**Searching crystals of two elements for a wanted density**

I am searching 10 crystals of two elements for a density of 8.142 g/cm³, within 0.200 g/cm³, calculating one candidate at a time with PBE+D4 in GPAW. The table below gives the mean atomic mass of each candidate, which I already had.

| candidate | structure | mean atomic mass (u) |
|---|---|---|
| ZrS2 | CdI2 type | 51.78 |
| MoTe2 | P6_3/mmc | 117.05 |
| SiC | wurtzite | 20.05 |
| MoSi2 | I4/mmm | 50.71 |
| HgTe | zinc blende | 164.09 |
| SrO | rock salt | 51.81 |
| GaAs | Cmmm | 72.32 |
| PtSe2 | CdI2 type | 117.67 |
| GaN | wurtzite | 41.87 |
| Al2O3 | P-6m2 | 20.39 |

Previous results for crystals of two elements link a higher mean atomic mass with a higher density in most cases, and I choose the next candidate with that in mind.

1. For SrO, the first candidate, the result is 4.982 g/cm³.
2. The result is below the target, so I picked PtSe2, with a higher mean atomic mass of 117.67 u. Result: 9.849 g/cm³.
3. That is too high, so next is a crystal with a lower mean atomic mass: GaAs, at 72.32 u. It gives 6.278 g/cm³.
4. To bring the value up I chose MoTe2, whose mean atomic mass of 117.05 u is higher. Its result is 8.078 g/cm³.

That matches 8.142 g/cm³ within tolerance, so I have my crystal.